**Looking through crystals that contain magnesium for a crystal of the right minimum direct gap**

Out of 13 crystals that contain magnesium, which one has a minimum direct gap of 2.964 eV, to within 0.200 eV? I calculated the candidates one by one with r2SCAN in VASP. Before these calculations, the structures had been relaxed with a different method, PBEsol.

As a guide, the mean atomic mass of all candidates is listed here.

| candidate | mean atomic mass (u) |
|---|---|
| MgNb2O6 (P4_2/mnm) | 34.0 |
| MgHg2Te2Se (Imm2) | 126.6 |
| MgCdTeS (R3m) | 74.1 |
| Mg3Cd2O5 (I-4m2) | 37.8 |
| MgO (wurtzite) | 20.2 |
| BaMg2Sb2 (P-3m1) | 85.9 |
| Mg2Si (antifluorite) | 25.6 |
| LiMg4As3 (P-6m2) | 41.1 |
| Mg3Bi2 (P-3m1) | 98.2 |
| MgSiO3 (C2/m) | 20.1 |
| MgZn3Cd2O6 (Cm) | 45.1 |
| MgZn2O3 (Cmc2_1) | 33.8 |
| Mg3CdTe3Se (Pmm2) | 80.9 |

In crystals that contain magnesium, the mean atomic mass and minimum direct gap have tended to move in opposite directions in earlier results: a higher mean atomic mass mostly means a smaller minimum direct gap. That guides the search.

1. For the first calculation I took Mg3Cd2O5. The result is 1.354 eV.
2. That falls short, so the next candidate is MgSiO3, with a lower mean atomic mass of 20.1 u. Its result is 5.485 eV.
3. A straight line through the last two results puts the target at a mean atomic mass of about 30.9 u. Of the remaining candidates, MgZn2O3 is closest, at 33.8 u, and it gives 1.894 eV.
4. The linear estimate from the last two results is a mean atomic mass of roughly 29.7 u. Mg2Si, with 25.6 u, is the closest of those left, and its result is 2.492 eV.
5. This is too low. Going to a lower mean atomic mass leads to MgO, at 20.2 u, which gives 4.141 eV.

At this point there is nothing left to try. The rule we used, together with the values already in hand, puts the mean atomic mass of the wanted crystal between 20.2 u and 25.6 u, with 2.964 eV as the aim. None of the untried candidates has a value in that range. For reference, Mg2Si came closest at 2.492 eV.